## Dependence of the mean nearest-neighbour distance of AuC6 (P6/mmm) on pressure

For AuC6 (P6/mmm), the pressure is sought at which the mean nearest-neighbour distance comes to 1.5896 Å, with a tolerance of 0.0040 Å. The runs are PET-OMAD-S calculations performed in UPET. Only the settings 0, 3, 6, 9 and 12 GPa are accessible to the calculations.

A first calculation at 0 GPa gives 1.6577 Å.
The current value is too high. It is known that pressure usually brings the atoms closer together. The search therefore moves to 6 GPa, which yields 1.5921 Å.
This value meets the target of 1.5896 Å within the tolerance, and no further run is needed.